## Which of the films with (010) faces that contain sulfur has the wanted ionisation energy

We are looking for an ionisation energy of 4.234 eV, within 0.070 eV, among 9 films with (010) faces that contain sulfur. The ionisation energy is calculated for one crystal at a time, with r2SCAN+rVV10 in VASP 6.6.1. The atomic positions and cell shapes were taken from a relaxation with PBEsol. Here is the band gap of each candidate, taken from earlier calculations.

| candidate | crystal structure | film | band gap (eV) |
|---|---|---|---|
| BaSnS2(010) | – | 12 Å, Ba at the surface | 2.11 |
| GaAgSeS(010) | Cc | 8.2 Å | 1.84 |
| Sc2S3(010) | C2/m | 21.9 Å | 1.37 |
| Ge3TeSeS(010) | Cm | 5.9 Å | 0.65 |
| BaSn2PbS4(010) | – | 12 Å, Pb at the surface | 2.06 |
| Cu2SnS3(010) | Cc | 11.4 Å | 0.28 |
| BaSrSn2S4(010) | – | 12 Å, Sr at the surface | 2.05 |
| BaCaSn2S4(010) | – | 12 Å, Ca at the surface | 2.09 |
| V2SO4(010) | – | 12 Å, S at the surface | 1.30 |

To choose the next candidate, we use a trend from earlier results for films with (010) faces that contain sulfur: where the band gap is larger, the ionisation energy is mostly lower. The first candidate is BaSnS2(010). Its ionisation energy comes out as 3.886 eV. This is too low, so a crystal with a smaller band gap is chosen next: BaSrSn2S4(010), with a band gap of 2.05 eV. It gives 4.195 eV. The result is close enough, so the search can stop here with this crystal.